### Looking for the pressure that gives ZrHfSi2O8 (I-4m2) the wanted density

Looking for the pressure that puts the density of ZrHfSi2O8 (I-4m2) at 5.91 g/cm³ to within 0.01 g/cm³, using MACE-MPA-0 calculations in MACE. The available settings are limited to 0, 3, 6 and 12 GPa, and the answer must be sought among these.

Starting point 3 GPa, result 5.70 g/cm³. With the value too low and knowing that pressure raises the density, we step over to 12 GPa. That run gives 5.91 g/cm³. Close enough to 5.91 g/cm³, so we're done.